## A crystal with a given defect formation energy among point defects in crystals that contain tantalum

This section looks for a defect formation energy of 2.120 eV among 11 point defects in crystals that contain tantalum, with a tolerance of 0.400 eV. Calculations use MACE-MPA-0 in MACE and are done one by one. Earlier calculations provide the maximum shift of a host atom for all candidates. They are listed here.

\begin{tabular}{lrrr}
\hline
candidate & crystal structure & defect & max. shift of a host atom (Å) \\
\hline
TiTaAl3Co3 & P-4m2 & Ti-on-Ta antisite, cell of 32 atoms & 0.02 \\
Ta2Cd2O7 & Fd-3m & O vacancy (4-fold site), cell of 43 atoms & 0.20 \\
Ta2W2CN & P2/m & Ta interstitial, cell of 25 atoms & 1.76 \\
HfTaCN & Cm & C vacancy (next to 1 Hf and 5 Ta), cell of 23 atoms & 0.10 \\
Ta2NbWC4 & P3m1 & Nb-on-Ta antisite (site 1 of 2), cell of 32 atoms & 0.03 \\
K3Ta2NbO9 & P4/mmm & Ta vacancy, cell of 29 atoms & 0.11 \\
Ta8Pt & I4/mmm & Ta vacancy (14-fold site), cell of 26 atoms & 0.21 \\
Ti3TaAl8 & Imm2 & Ti vacancy (site 3 of 3), cell of 23 atoms & 0.07 \\
TaAlSi2O8 & I-4m2 & Si vacancy (site 2 of 2), cell of 23 atoms & 1.30 \\
Ta2NbN3 & R32 & Ta vacancy, cell of 23 atoms & 0.11 \\
TaNbP2 & Imm2 & Nb vacancy, cell of 35 atoms & 0.08 \\
\hline
\end{tabular}

In earlier results for point defects in crystals that contain tantalum, maximum shift of a host atom and defect formation energy mostly rise together. We pick candidates with this in mind. The Nb vacancy in TaNbP2 is calculated first. The defect formation energy is 3.050 eV. The result exceeds the target. We move to the Ti-on-Ta antisite in TiTaAl3Co3, with a smaller maximum shift of a host atom of 0.02 Å, and get -0.676 eV. Too low. Next is the Ti vacancy in Ti3TaAl8, whose maximum shift of a host atom is larger at 0.07 Å. The result is 1.985 eV. That is within the tolerance, so this crystal is the one sought. The search took three runs.